# Screening crystals that contain antimony by their band gap

Among 10 crystals that contain antimony, one is sought whose band gap is 1.407 eV within 0.050 eV. Calculations with PBE0 in VASP are run on one candidate after another. The structures come from an earlier relaxation with r2SCAN.

The candidates and their known mean atomic mass are as follows.

```
candidate            mean atomic mass (u)
AlIn5Sb6 (Cm)                         111
AlIn2Sb3 (I-4m2)                      104
In3SbAs2 (I-4m2)                      103
Ga3SbAs2 (I-4m2)                       80
Ga2SbAs (P-4m2)                        84
Al3InSb4 (P-43m)                       85
Ga2SbAs (Pmn2_1)                       84
AlGa2InSb4 (P3m1)                      96
Al3SbAs2 (I-4m2)                       59
AlGaInSb2P (C222_1)                    81
```

For crystals that contain antimony, the mean atomic mass and the band gap have mostly moved in opposite directions in earlier results. So we pick candidates with that in mind. First up is AlIn5Sb6, with a band gap of 1.131 eV. That is too low, so next is a crystal with a lower mean atomic mass. This is In3SbAs2, at 103 u, and it gives 0.702 eV. The rule of thumb fails for In3SbAs2, whose result moved away from the target. The mean atomic mass is clearly not the whole story. Since the result is too low, we turn to Ga2SbAs (Pmn2_1), which has a lower mean atomic mass (84 u). It gives 1.389 eV. This is the one. No further candidates are needed.